The question here is which share of S replaced by Se sets the lattice parameter a of LiGaS2 (I-42d) to 5.737 Å, within 0.010 Å, and we answer it with WC calculations in GPAW 26.7.0. Only the settings 0, 25, 50, 75 and 100 % are open to calculation.

We start at 25 % and obtain 5.666 Å. To find the direction from a value that is too low, we add a run at 0 %, which yields 5.595 Å. A linear estimate from the last two runs places the target near 50 %. We run at 50 %, the closest setting available, and obtain 5.732 Å. This is close enough to the target of 5.737 Å, which ends the search after three runs.

All runs discussed above appear below, listed in the order in which they ran.

```
share replaced (%),a (Å)
25,5.666
0,5.595
50,5.732
```